The question for TaAl3 (I4/mmm) is at which strain along [001] under uniaxial stress its uniaxial stress reaches -2.63 GPa, within 0.50 GPa. We are answering it with PBE calculations in VASP 6.6.1. We can carry out the calculations at -2, -1, +1 and +2 %, and at no other settings.

We started at +2 % and got 4.95 GPa.

So far the result is too high. Since more stretching needs more tensile stress, we moved to -1 % next, and that gave -2.63 GPa.

That is within the tolerance, so the search ends here after two runs.